The goal is a volume per atom of 8.277 Å³, within 0.900 Å³. We test 12 crystals of space group Pnma one by one, using PBEsol in GPAW 26.7.0.

We already know the mean atomic mass of all candidates. The table shows it.

\begin{tabular}{lr}
\hline
candidate & mean atomic mass (u) \\
\hline
MoP & 63 \\
PbBr2 & 122 \\
AlHO2 & 15 \\
NbP & 62 \\
RhGe & 88 \\
BaBr2 & 99 \\
CrB & 31 \\
TiCoSi & 45 \\
Ca3AsN & 42 \\
AlHSe2 & 46 \\
Pt2Si & 139 \\
ZrPb & 149 \\
\hline
\end{tabular}

This trend holds for crystals of space group Pnma in earlier results: a higher mean atomic mass mostly means a larger volume per atom. It guides the next choice. The search begins with TiCoSi, which gives 12.689 Å³. Since the value is too high, we try AlHO2. Its mean atomic mass of 15 u is lower. The result is 7.377 Å³. This is the crystal sought. In total, two runs were made.